This search seeks the biaxial strain in the (001) plane for which ZrHf3O8 (P-42m) has a density of 9.97 g/cm³, with a tolerance of 0.03 g/cm³. Each run is a PET-MAD-S 1.6+D3(BJ) calculation performed in UPET 0.3.1. Within this study, a crystal can be evaluated at -3.6, -2.4, -1.2 and 0 % only.

The initial setting is -1.2 %. This gives 9.62 g/cm³.

So far the value is too low. It is known that stretching a crystal usually lowers its density. The search therefore moves to -3.6 %, and the result is 9.97 g/cm³. The target of 9.97 g/cm³ is thereby met within the tolerance, and the search stops here.